### Selecting one of the crystals that contain phosphorus by Young's modulus

Among 12 crystals that contain phosphorus, one is sought whose Young's modulus equals 208.2 GPa to within 7.0 GPa. Calculations with PET-OMat-S in UPET 0.3.1 are made for a single candidate at a time.

The candidates and their formation energy, as obtained in earlier calculations, are tabulated below.

```
candidate    structure  formation energy (eV/atom)
Ca6AsPN2        P4/mmm                       -1.08
Al5GaAs3P3        Pmm2                       -0.52
AlIn4BAs5P          Cm                       -0.11
AlGa2P3           Imm2                       -0.49
TiMnP2           P-3m1                       -0.85
WP              I4_1md                       -0.37
AlFe6PN2         I-42m                       -0.27
Al2Ga3Sb2P3        R3m                       -0.27
Al3Sb2P          I-4m2                       -0.25
HgP2          P4_32_12                        0.05
Al2Ga4As3P3         Cm                       -0.42
TaNbAsP             Cm                       -0.76
```

Previous results show a tendency, within crystals that contain phosphorus, for a higher formation energy to go with a lower Young's modulus. This informs the order in which candidates are examined. Starting with AlGa2P3 gives a Young's modulus of 121.0 GPa. Since the result is below the target, TiMnP2 is chosen next for its lower formation energy of -0.85 eV/atom. Its result is 205.6 GPa. This is the crystal that was sought, and the search ends here.